Which of 11 crystals that contain oxygen has an electronic permittivity of 4.827, within 0.200? We calculate the electronic permittivity for one candidate at a time, using PBEsol in Quantum ESPRESSO.

The following table gives the band gap of every candidate, taken from earlier calculations.

| candidate | structure | band gap (eV) |
|---|---|---|
| Mg3ZnO4 | Pmm2 | 1.8 |
| Y2O3 | R-3c | 4.4 |
| SiGe3O8 | Immm | 2.3 |
| TiGeO4 | Pnc2 | 2.5 |
| HfTiO4 | F-43m | 4.1 |
| HfTi3O8 | Immm | 2.0 |
| Li5SbO5 | C2/m | 3.1 |
| TiSnO4 | F-43m | 3.9 |
| CaHfMoO6 | P312 | 2.7 |
| TiO2 | P4_2/mnm | 1.9 |
| ZrHf2TiO8 | Cmmm | 2.6 |

I used a trend from earlier results for crystals that contain oxygen. In these, a larger band gap mostly comes with a lower electronic permittivity. Our first candidate is TiGeO4, with a calculated electronic permittivity of 5.937. The value is too high, so the next crystal needs a larger band gap. We try Li5SbO5 (3.1 eV) and get 3.312. Fitting a straight line to the last two results, we expect the target at a band gap of about 2.8 eV. The best match left is CaHfMoO6, with 2.7 eV. This gives 4.752. This is within the tolerance. So this crystal is the one, found after three runs.